# Searching among crystals that contain chromium for a given effective electron mass

Among 12 crystals that contain chromium, one with an effective electron mass of 3.60 mₑ, within 0.06 mₑ, is sought. Candidates are calculated one at a time with PBE in Quantum ESPRESSO 7.5.

Earlier calculations supply the following values of band gap:

| candidate | structure | band gap (eV) |
|---|---|---|
| CrGaO3 | R3c | 1.5 |
| CrAgMoBiO8 | I-4 | 1.4 |
| CuCrO2 | C2/m | 1.3 |
| CrSi2 | P6_222 | 0.3 |
| CuCrO2 | R-3m | 1.0 |
| CsCrP2Se7 | C2 | 0.8 |
| CrCuGe2O6 | R3 | 0.4 |
| ScCrO3 | R32 | 1.3 |
| CrInO3 | R3c | 0.9 |
| Li2NbCr3O8 | R-3m | 0.3 |
| CaCrO4 | I4_1/amd | 2.3 |
| CsLiCrO4 | F-43m | 2.8 |

Among crystals that contain chromium, a larger band gap mostly goes with a larger effective electron mass, according to earlier results. The search uses this. The first result, for CuCrO2 (C2/m), is 0.87 mₑ. The value is too low, so CsLiCrO4 is tried next for its larger band gap of 2.8 eV. It gives 3.61 mₑ. This is the crystal that was looked for, and the search ends.